## Determining the biaxial strain in the (001) plane that yields a target in-plane stress in SrNbO3 (cubic perovskite)

The question considered here is which biaxial strain in the (001) plane brings the in-plane stress of SrNbO3 (cubic perovskite) to 2.93 GPa, to within 0.40 GPa. It is answered by calculations in VASP with r2SCAN. Runs were possible at -1, -0.5, +0.5 and +1 % only, and the discussion below is confined to these settings.

The search begins at +1 %, where the result is 3.69 GPa.

At +0.5 %, the calculation gives 1.89 GPa. This setting was selected because the preceding value was too high and because more stretching needs more tensile stress. Although the target of 2.93 GPa falls between the results obtained for +0.5 % and +1 %, which are neighbouring settings, neither result lies within the tolerance. Of the two, +1 % comes closest, giving 3.69 GPa. A straight line drawn between the two results would meet the target at roughly +0.79 %.